Finding the pressure that gives CaAl2 (cubic Laves) the wanted lattice parameter a

The target is a lattice parameter a of 7.9061 Å for CaAl2 (cubic Laves), within 0.0040 Å, and the setting to be found is the pressure. All runs use PBEsol in GPAW 26.7.0. Calculations can be run only at the following settings: 0, 0.5, 1, 1.5 and 2 GPa.

A first run at 0 GPa gives 7.9504 Å. So far the result is too high. It is known that pressure usually shortens the lattice parameters, and this points to 0.5 GPa as the next setting. That run gives 7.9287 Å.

Drawing a straight line through the last two results gives about 1.02 GPa for the target. The closest setting that can be run is 1 GPa. It gives 7.9077 Å. With this result inside the tolerance, the search for 7.9061 Å is complete after three runs.

A complete record of the runs, kept in the order in which they were made, is given below.

```
pressure (GPa)   a (Å)
0               7.9504
0.5             7.9287
1               7.9077
```